We screened 11 crystals of space group P3m1 for a density of 5.52 g/cm³, within 0.20 g/cm³, by calculating one candidate at a time with PET-MAD-S 1.6 in UPET 0.3.1. The mean atomic mass, already known for every candidate, is listed in the following table.

| candidate | mean atomic mass (u) |
|---|---|
| CoAuSn2 | 123.33 |
| CdSiAs2 | 72.58 |
| SiPb7 | 184.81 |
| HgGeBi2 | 172.79 |
| ZnCd3Se4 | 89.81 |
| GaIn2SbAs2 | 95.16 |
| NbAl2WN4 | 48.34 |
| MgZnTe2 | 86.22 |
| Al3In3Sb5N | 87.35 |
| Ta3NbC2 | 109.96 |
| Al4InBN6 | 26.47 |

For crystals of space group P3m1, earlier results indicated that the density was mostly higher when the mean atomic mass was higher. The choice of candidates followed this trend. First, 4.61 g/cm³ was obtained for MgZnTe2. To raise the result, we selected GaIn2SbAs2, whose mean atomic mass of 95.16 u was higher, and obtained 5.52 g/cm³. This crystal was therefore identified as the one sought, and the search ended after two runs.